The aim is to find the share of In replaced by Ga at which InP (zinc blende) has a Young's modulus of 88 GPa, to within 2 GPa. Each trial setting is calculated with PBE using Quantum ESPRESSO 7.5. Runs are available at 0, 25, 50, 75 and 100 % and at no other settings.

The first run, at 50 %, gives 98 GPa.

Since the result is above the target and one run gives no direction, we add a run at 25 %, which yields 88 GPa.

This is within the tolerance, so the search is complete.